Picking a crystal by its substitution energy from carbon-doped crystals that contain nitrogen

The task: among 13 carbon-doped crystals that contain nitrogen, find one with a substitution energy of 3.150 eV, within 0.100 eV. Each candidate takes a PBE calculation in VASP 6.6.1, run one after another.

We start from the change in volume per atom values of the candidates, which come from earlier calculations:

| candidate | crystal structure | defect | change in volume (%) |
|---|---|---|---|
| MgSnN2 | P-6m2 | C-doped, cell of 32 atoms | 1.2 |
| ScAlN2 | R-3m | C-doped, cell of 28 atoms | 0.9 |
| GaInN2 | R3m | C-doped, cell of 28 atoms | 0.6 |
| TaNbN | P31m | C-doped, cell of 27 atoms | 0.4 |
| Sr2NCl | R-3m | C-doped, cell of 28 atoms | 1.5 |
| Si5GeN8 | I-4 | C-doped, cell of 28 atoms | 1.2 |
| GaInAsN | R3m | C-doped, cell of 28 atoms | 0.1 |
| Sc5InN6 | Cmmm | C-doped, cell of 24 atoms | 0.9 |
| Sc3InN4 | Fmmm | C-doped, cell of 32 atoms | 0.7 |
| BaSi6N8 | Imm2 | C-doped, cell of 30 atoms | 0.9 |
| YScGaN3 | P3m1 | C-doped, −3% biaxial strain in the (0001) plane, cell of 24 atoms | 0.5 |
| Mg2SiGeN4 | Pc | C-doped, cell of 32 atoms | 1.2 |
| B4PN3 | Cm | C-doped, cell of 32 atoms | 0.0 |

Earlier results for carbon-doped crystals that contain nitrogen show that those with a larger change in volume per atom mostly have a higher substitution energy. We use this to guide the choice.

Candidate one is C-doped BaSi6N8, and its substitution energy is 3.941 eV.

Too high. We pick a crystal with a smaller change in volume per atom, C-doped GaInN2 (0.6 %), and get 3.119 eV.

This is the crystal we were looking for.